Calculations with PBEsol in VASP 6.6.1 determine at which thickness of a film with (010) faces the mean nearest-neighbour distance of Ta2NbN3 (Amm2) reaches 2.131 Å within 0.002 Å. The accessible settings are limited to 4.4, 5.9, 7.3 and 8.8 Å.

The first run, at 4.4 Å, gives 2.102 Å. The first run used an extreme setting and gave a value below the target, so only settings on one side remain. The next is 7.3 Å, which gives 2.132 Å. This is within tolerance of the target, and the search ends.